We look for the biaxial strain in the (010) plane at which ZrTi2Pb3O9 (Pmm2) has a volume per atom of 14.72 Å³. A result within 0.03 Å³ of this counts as a match. All runs use PET-OMat-S in UPET 0.3.1. Only the following settings are open to us for calculations: 0, +1, +2 and +3 %. Any answer must come from one of these.

The search starts at 0 %, where the result is 14.30 Å³. Let us use what we know from physics. The current value is too low, and stretching a crystal usually gives it more volume. That points us toward +1 %, and the calculation gives 14.52 Å³. If we draw a straight line through the last two results, it meets the target at roughly +1.9 %. We take the closest available setting, +2 %, and get 14.70 Å³. We have reached 14.72 Å³ within the tolerance, and the search ends here.